The search covers 13 crystals of three elements. Target: a maximum zone-centre phonon frequency without LO shift of 142.3 cm⁻¹, tolerance 20.0 cm⁻¹. Each candidate is calculated separately with PET-OMat-S in UPET.

For each candidate, volume per atom is already available from earlier calculations:

| candidate | volume per atom (Å³) |
|---|---|
| YAl4N5 (R-3m) | 9.6 |
| Co2NiAg (P4mm) | 12.6 |
| TaNbNi6 (P4/mmm) | 12.5 |
| Al3Ga3Fe2 (P2/m) | 15.9 |
| AlCuRu2 (Heusler) | 13.3 |
| TiAgRu2 (I-4m2) | 15.0 |
| InCu6Sn (Fm-3m) | 14.4 |
| HgSn2Se3 (P-3m1) | 26.8 |
| Ag2AuSn (P3m1) | 20.1 |
| Al3Co2Ag (P4/mmm) | 13.3 |
| MnFePt6 (P4/mmm) | 15.0 |
| In3Cu2Sn (Amm2) | 21.5 |
| WMoO6 (Cmmm) | 15.4 |

Within crystals of three elements, earlier results link a larger volume per atom to a lower maximum zone-centre phonon frequency without LO shift in most cases. The selection relies on this.

1. The first candidate is InCu6Sn, with a maximum zone-centre phonon frequency without LO shift of 212.2 cm⁻¹.
2. Since the value exceeds the target, Al3Ga3Fe2 is chosen next for its larger volume per atom of 15.9 Å³. Result: 421.5 cm⁻¹.
3. Contrary to expectation, the result for Al3Ga3Fe2 moved away from the target. This shows that the volume per atom does not account for everything. The search continues from here. To bring the value down, a crystal with a larger volume per atom is taken: In3Cu2Sn, at 21.5 Å³. Its result is 165.7 cm⁻¹.
4. The last value is too high. Moving to a larger volume per atom, the next candidate is HgSn2Se3, with 26.8 Å³. It gives 162.3 cm⁻¹.

This crystal is the one sought. The search is complete.